Search over share of Zn replaced by Cd for a target lattice parameter b in MgZn2O3 (Cm)

The question addressed here is what share of Zn replaced by Cd gives MgZn2O3 (Cm) a lattice parameter b of 3.4358 Å, within 0.0100 Å. It is answered by a sequence of PBE+D3 calculations in SIESTA. Calculations are available only at the following settings: 0, 25, 50, 75 and 100 %.

The search begins at 50 %, where the result is 3.3723 Å. The value is too low, and one run alone does not indicate how the setting should change. A second calculation at 0 % yields 3.2985 Å. A straight line through the last two runs reaches the target at about 93 %. The nearest available setting is 100 %, which gives 3.5068 Å. The straight line defined by the last two runs meets the target at approximately 66 %. The next run is therefore made at 75 %, the nearest available setting, giving 3.4324 Å. This value meets the target of 3.4358 Å within the tolerance, which concludes the search.